We look for a crystal with a density of 7.1 g/cm³, allowing 0.2 g/cm³, among 13 crystals that contain sodium. One candidate at a time is calculated with PBE in GPAW.

For all candidates the mean atomic mass is known beforehand. The table below gives it.

```
candidate,mean atomic mass (u)
Cs2Na2PBr (P4mm),70.4
NaLi2AgS2 (P-4m2),34.8
NaSb2 (C2/m),88.8
NaAuHg (P-6m2),140.2
KNa2SbCl6 (P4/m),42.0
NaLaHf2O6 (Fm-3m),61.5
NaMgGe (P4/nmm),40.0
NaCuBr2 (P4/mmm),61.6
K3NaHg8 (P3m1),145.4
Na2WS4 (spinel),51.2
Na3Ag5Se4 (P-43m),77.0
K3NaSe2 (P-4m2),49.7
Na3Au3Sb2 (R-3m),112.9
```

To choose among the candidates, we use what earlier results for crystals that contain sodium show: a higher mean atomic mass mostly comes with a higher density. For NaAuHg, the first candidate, the calculated density is 10.0 g/cm³. That is too high, so the next candidate has a lower mean atomic mass: NaSb2, with 88.8 u. It gives 4.4 g/cm³. A linear estimate through the last two results gives a mean atomic mass of about 113.6 u. Next is Na3Au3Sb2, with 112.9 u, the closest among the remaining candidates. The result is 7.2 g/cm³. This crystal is the one that was looked for, so the search ends here.